**Finding a crystal with a chosen minimum direct gap among crystals that contain sulfur**

This search goes through 10 crystals that contain sulfur to find one with a minimum direct gap of 1.25 eV within 0.04 eV. The calculations use optB88-vdW in VASP, one crystal at a time. Before these calculations, all structures were relaxed with rev-vdW-DF2. For all candidates, the mean atomic mass is known in advance. The values are as follows.

<table>
<tr><th>candidate</th><th>mean atomic mass (u)</th></tr>
<tr><td>MoS2 (P6_3/mmc)</td><td>53.4</td></tr>
<tr><td>GeSnPb2S4 (Pm)</td><td>91.7</td></tr>
<tr><td>GeBiSbS4 (R3m)</td><td>75.9</td></tr>
<tr><td>Pt2SeS3 (P3m1)</td><td>94.2</td></tr>
<tr><td>Zr2SeS3 (P3m1)</td><td>59.6</td></tr>
<tr><td>AsS (C2/c)</td><td>53.5</td></tr>
<tr><td>GeBi3SbS7 (P3m1)</td><td>87.1</td></tr>
<tr><td>Ge8Se7S (Cm)</td><td>72.9</td></tr>
<tr><td>GeS (Pnma)</td><td>52.3</td></tr>
<tr><td>Pb8Se7S (Amm2)</td><td>140.2</td></tr>
</table>

Earlier results for crystals that contain sulfur show that those with a higher mean atomic mass mostly have a smaller minimum direct gap. This guides the choice of the next candidate.

The first candidate is Zr2SeS3, and its minimum direct gap comes out as 1.02 eV. Since the value is too low, the next candidate is GeS, with a lower mean atomic mass of 52.3 u. Its result is 1.25 eV. Since this is within the tolerance of the target, no further crystals need to be examined.